The question was at which biaxial strain in the (100) plane Na2Si2O5 (P4/mmm) would have a strain normal to the plane of -2.7 %, to within 0.2 %. Calculations with PBE in VASP 6.6.1 were used to answer it. Runs were possible only at the settings -1, -0.5, +0.5 and +1 %, so the calculations were limited to these values.

The search began at -0.5 %, with a result of 0.7 %. At this point the value was too high. From physics, a crystal that is stretched in a plane usually gets thinner across it. Following this, +0.5 % was run next and gave -1.3 %. A straight line through the last two runs reached the target at about +1.20 %. The nearest available setting was +1 %, which gave -2.7 %. The result was within the tolerance, and the search ended here after three runs.